Sc2InN3 (P-3m1): finding the biaxial strain in the (10-10) plane that gives the wanted volume per atom

Goal: a volume per atom of 11.611 Å³ for Sc2InN3 (P-3m1), within 0.030 Å³, by adjusting the biaxial strain in the (10-10) plane. Calculations: PBEsol, the unnamed code. Runs are possible at -2, -1, 0, +1 and +2 % and at no other settings.

I started at +2 %, which gives 11.954 Å³. The result so far is too high. Since stretching a crystal usually gives it more volume, I moved to +1 %, which gives 11.783 Å³. A straight line through the last two runs reaches the target at about 0.0 %. The nearest setting available is 0 %, which gives 11.613 Å³. That is within the tolerance, so the search ends here.